Finding the biaxial strain in the (001) plane that gives BaZrHfPbO6 (Pmmm) a chosen mean nearest-neighbour distance

We seek the biaxial strain in the (001) plane at which BaZrHfPbO6 (Pmmm) has a mean nearest-neighbour distance of 2.250 Å, to within 0.001 Å, and we use PBEsol in Quantum ESPRESSO to find it. The setting must come from the list -1.5, 0, +1.5 and +3 %, as these are the only values at which a run is possible.

We begin at 0 % and obtain 2.244 Å. So far the value is too low. Given that stretching a crystal usually moves its atoms apart, the search turns to +1.5 %, where the calculation yields 2.247 Å.

A straight line through the two latest runs meets the target near +3.0 %. The closest setting on offer is +3 %. It returns 2.250 Å. This lies within the tolerance, and the search ends after three runs.